### Finding the strain along [111] under uniaxial stress that gives HfTiPb2O6 (Fm-3m) a desired mean nearest-neighbour distance

The question here is at which strain along [111] under uniaxial stress the mean nearest-neighbour distance of HfTiPb2O6 (Fm-3m) reaches 2.1407 Å, within 0.0005 Å. Calculations with SevenNet-l3i5+D3(BJ) in SevenNet are used to answer it. Calculations are available only at the following settings: 0, +1.5, +3 and +4.5 %.

At 0 %, the first run gives 2.1553 Å.

Starting at the limit of the range, the first run gave too high a value. The remaining settings all lie on one side of it. Of these, +3 % comes next. Its run gives 2.1421 Å.

We are closer but not there yet, so the next run goes further, to +4.5 %. It yields 2.1409 Å.

The result lies within the tolerance of the target value, so no further runs are needed.